My question here is simple: what share of B replaced by Sn brings the maximum gap near the Fermi level of BP (wurtzite) to 1.17 eV, give or take 0.01 eV? To find out, I ran r2SCAN calculations in the unnamed plane-wave code. Only the following settings could be computed: 0, 2.78, 4.17 and 6.25 %.

My first run, at 4.17 %, gives 0.99 eV. The result is too low, and I do not yet know which way to turn. At 2.78 %, I get 1.13 eV. The direction was right, the distance too short. At 0 %, further on, I get 1.19 eV. In the end no setting did the job. 0 % and 2.78 % are neighbours in the range, and the target of 1.17 eV lies between their results, but neither lands within the tolerance. The closer of the two is 0 %, with 1.19 eV. A straight line between them would reach the target at about 0.9 %.